### On the biaxial strain in the (100) plane needed for a given mean nearest-neighbour distance in Si7Sn (Pm)

For Si7Sn (Pm), the aim is a mean nearest-neighbour distance of 2.4160 Å, within 0.0010 Å, and the biaxial strain in the (100) plane needed for it is sought through calculations with GFN1-xTB in tblite. Runs could be performed at -0.75, 0, +0.75 and +1.5 % and at no other settings.

At 0 %, the first run yields 2.4236 Å. The value so far was too high. Since stretching a crystal usually moves its atoms apart, the next run moved to -0.75 %, which gave 2.4161 Å. Since this is within the tolerance of the target value, the search was complete after two runs.